Finding the biaxial strain in the (001) plane at which GaAlSb2 (Cm) reaches a target strain normal to the plane

Using SIESTA with AM05, we search for the biaxial strain in the (001) plane that gives GaAlSb2 (Cm) a strain normal to the plane of 1.6 %, accepting any result within 0.2 % of this value. Runs are available at -2, -1, +1 and +2 % and at no other setting.

The first run, at +2 %, gives -2.5 %. As the current result is too low and a crystal that is stretched in a plane usually gets thinner across it, the search continues on the side this indicates, with -1 %. That run gives 0.7 %. A linear estimate based on the two latest runs puts the target near -1.8 %. Running at -2 %, the nearest available setting, we obtain 1.7 %. That is close enough to the target, so the search stops at this point, having taken three runs.

All calculations made in the course of this search appear in the table below, in the order in which they were run.

| strain (%) | normal strain (%) |
|---|---|
| 2 | -2.5 |
| -1 | 0.7 |
| -2 | 1.7 |